## Maximum atomic spin moment of TiNb2VSe8 (C2/m) as a function of biaxial strain in the (001) plane

Exercise: at which biaxial strain in the (001) plane does the maximum atomic spin moment of TiNb2VSe8 (C2/m) reach 1.36 μB, within 0.01 μB? We answer this with PBEsol calculations in ABINIT. Consider only -0.75, 0, +0.75 and +1.5 %, since runs at any other setting are not possible here.

Start with 0 %. The result is 1.32 μB. This is too low. One run does not show which direction raises the value, so a second run is made at +0.75 %. It gives 1.35 μB. The result is within the tolerance of the target value, so no further run is needed. The search took two runs.